## Films with (001) faces that contain tungsten: selection by surface energy

Calculations with PBE in the unnamed plane-wave code are made for one candidate at a time to find which of 12 films with (001) faces that contain tungsten has a surface energy of 3.2 J/m² to within 0.1 J/m². For each candidate, the mean nearest-neighbour distance from earlier calculations is as follows.

```
candidate     crystal structure    film  mean nearest-neighbour distance (Å)
WGe(001)                  P2_13  12.5 Å                                2.531
W2MoSi6(001)               C2/m   4.5 Å                                2.538
TiWO4(001)              P-42_1m  11.6 Å                                1.929
W2Mo5(001)                 C2/m   5.2 Å                                2.562
W(001)                      bcc  14.3 Å                                2.707
WMo(001)                   Imma  13.5 Å                                2.692
In2WO6(001)            P4_2/mnm   9.6 Å                                1.974
TiW2(001)                  C2/m   9.0 Å                                2.661
WP(001)                    Pnma   6.3 Å                                2.458
CoWP(001)                  Pnma   6.7 Å                                2.252
TaW2(001)                  Fmmm  13.6 Å                                2.736
WPbO4(001)               I4_1/a  12.3 Å                                1.923
```

Earlier results for films with (001) faces that contain tungsten show that those with a larger mean nearest-neighbour distance mostly have a higher surface energy. This guides the choice of candidates.

1. The first candidate is CoWP(001). Its surface energy comes out as 2.5 J/m².
2. The value falls short of the target. Next is WGe(001), which has a larger mean nearest-neighbour distance (2.531 Å). Result: 1.7 J/m².
3. The result for WGe(001) moved away from the target, against the rule of thumb. Mean nearest-neighbour distance is therefore not the only factor. The search continues. Since the result is below target, TaW2(001) is chosen for its larger mean nearest-neighbour distance of 2.736 Å. It gives 3.2 J/m².

The value agrees with 3.2 J/m² within tolerance, which identifies this crystal as the one being searched for.